Search over pressure for the target density of Cu2ZnSnS4 (I-4)

At what pressure does the density of Cu2ZnSnS4 (I-4) reach 5.26 g/cm³, within 0.04 g/cm³? Calculations with MACE-MPA-0 in MACE 0.3.16 were used to find out. Bear in mind that we can only look at 0, 4, 8 and 16 GPa, since those are the settings for which runs can be done here.

At 0 GPa, the starting point, the result is 4.47 g/cm³. The value so far is too low. Since pressure raises the density, the next setting to try is 4 GPa, which gives 4.72 g/cm³. A straight-line estimate through the last two runs lands at about 12.6 GPa. Since 16 GPa is the nearest available setting, that was run next, giving 5.26 g/cm³. The search is finished: the result lies within the tolerance, reached in three runs.